The aim is to find, among 16 crystals that contain aluminium, a crystal with an elastic constant C11 of 317.83 GPa, allowing 10.00 GPa. Calculations with PBE in VASP are done for one candidate after another. For each candidate, the table below lists the formation energy obtained in earlier calculations.

\begin{tabular}{lrr}
\hline
candidate & structure & formation energy (eV/atom) \\
\hline
Y2ScAlN4 & R-3m & -1.500 \\
LaScAl2O6 & P-3m1 & -3.105 \\
AlSnAsSe & P4/mmm & -0.212 \\
ScAlGaN3 & I4mm & -0.958 \\
ScAl2InN4 & P-42m & -1.000 \\
AlP & zinc blende & -0.631 \\
Al3Mo2 & I4/mmm & -0.099 \\
ScAlCu2O4 & P-3m1 & -2.162 \\
Al3GaS6 & R3 & -0.887 \\
Nb3AlN4 & Pm-3m & -0.845 \\
Sc3AlSi & Pm-3m & -0.140 \\
Al2Ga3InP6 & P3m1 & -0.440 \\
AlGaIn2Sb4 & R3m & -0.126 \\
HfAl2 & cubic Laves & -0.442 \\
Al4SbAs3 & R3m & -0.378 \\
InAlN2 & R3m & -0.529 \\
\hline
\end{tabular}

The choice of candidates is guided by earlier results for crystals that contain aluminium, in which a higher formation energy usually came with a lower elastic constant C11.

The first candidate is AlGaIn2Sb4, and its elastic constant C11 comes out as 74.17 GPa.

That falls short of the target, which points to a lower formation energy. The next candidate is Y2ScAlN4 (−1.500 eV/atom), and it yields 324.61 GPa.

This crystal is therefore the one being looked for, and the search stops.